Using VASP with LDA, I went through 11 point defects in crystals that contain chromium one at a time to find one with a change in volume per atom of 1.062 %, within 0.100 %. From earlier calculations, the distance to the site's neighbours of each candidate is already known:

\begin{tabular}{lrrr}
\hline
candidate & crystal structure & defect & mean distance to neighbours (Å) \\
\hline
Nb2Cr2CN & P4mm & Co-doped, cell of 24 atoms & 1.88 \\
CrMoN2 & P3m1 & 25\% Mn & 2.02 \\
NbCrW2N4 & P3m1 & 12.5\% S & 2.39 \\
MnCr2S4 & I4\_1/amd & Zn-doped, cell of 28 atoms & 2.29 \\
TiCr2 & cubic Laves & Hf-doped, cell of 24 atoms & 2.84 \\
Mn2CrGaN & Pmm2 & 25\% Ti & 1.99 \\
Cr3Co3Ir2 & P-6m2 & Mo-doped, cell of 24 atoms & 2.56 \\
Ti3Cr3C2N4 & P3m1 & 11.1\% Mn & 2.02 \\
Cr2Mo2CN3 & P3m1 & 25\% W & 2.13 \\
TiCrP & P-62m & 11.1\% As & 2.34 \\
NbCrAlC & P6\_3mc & Cl-doped, cell of 32 atoms & 2.32 \\
\hline
\end{tabular}

Among point defects in crystals that contain chromium, a larger distance to the site's neighbours has mostly gone with a larger change in volume per atom in earlier results, so the search uses that as a guide.

1. I started with Co-doped Nb2Cr2CN, which gives a change in volume per atom of -0.205 %.
2. That's too low, so next is a crystal with a larger distance to the site's neighbours: CrMoN2 with 25% Mn, at 2.02 Å. It gives 0.144 %.
3. The last two results, joined by a straight line, point to a distance to the site's neighbours of about 2.39 Å. Among the candidates left, NbCrW2N4 with 12.5% S is nearest, with 2.39 Å, and gives 4.880 %.
4. A straight line through the last two results puts the target at a distance to the site's neighbours of about 2.09 Å. Among the remaining candidates, Cr2Mo2CN3 with 25% W comes nearest, at 2.13 Å. It gives 0.382 %.
5. The result is below the target, so the next candidate should have a larger distance to the site's neighbours. Zn-doped MnCr2S4 has 2.29 Å and comes out at 2.753 %.

Nothing found after five runs. The goal was 1.062 %, and the results point to a distance to the site's neighbours somewhere between 2.13 Å and 2.29 Å. No candidate left to try sits in that range. The nearest value came from Cr2Mo2CN3 with 25% W, with 0.382 %.